Screening of films that contain tantalum for a target surface energy

To identify which of 12 films that contain tantalum reaches a surface energy of 1.57 J/m² within 0.08 J/m², the surface energy is calculated candidate by candidate with MACE-MPA-0 as implemented in MACE 0.3.16.

Values of the mean nearest-neighbour distance are available from earlier calculations for all candidates and are collected in the table below.

| candidate | crystal structure | film | mean nearest-neighbour distance (Å) |
|---|---|---|---|
| TaAlO4(001) | C2/m | 6.2 Å | 1.8739 |
| TiTaAl4(010) | Amm2 | 5.9 Å | 2.7341 |
| LaTaSi2O8(100) | I-4m2 | 10.3 Å | 1.7426 |
| TiTaWC3(11-20) | P3m1 | 7.7 Å | 2.1039 |
| TaW2Si4Ge2(010) | Cm | 4.6 Å | 2.5620 |
| TaFeSb(110) | half-Heusler | 14.7 Å | 2.5134 |
| TiTa(010) | Cmmm | 4.6 Å | 2.6557 |
| TaNbAg2O6(11-20) | R-3 | 5.5 Å | 1.9437 |
| TiTaAl6(010) | C2/m | 9.5 Å | 2.6722 |
| TaV(100) | Cmmm | 8.0 Å | 2.6174 |
| LuTaO4(001) | P2/c | 7.9 Å | 1.9497 |
| MgTa2O6(100) | P4_2/mnm | 4.8 Å | 1.8981 |

Earlier results indicate that, within films that contain tantalum, the surface energy mostly rises with the mean nearest-neighbour distance: those with a larger mean nearest-neighbour distance have a higher surface energy. The search was directed on this basis.

Calculation of TiTaAl6(010) as the first candidate yields 1.92 J/m². This result is too high, so a crystal with a smaller mean nearest-neighbour distance is taken next: TaFeSb(110), with a mean nearest-neighbour distance of 2.5134 Å. It gives 1.61 J/m². This crystal is therefore the one that was sought, and the search was concluded after two runs.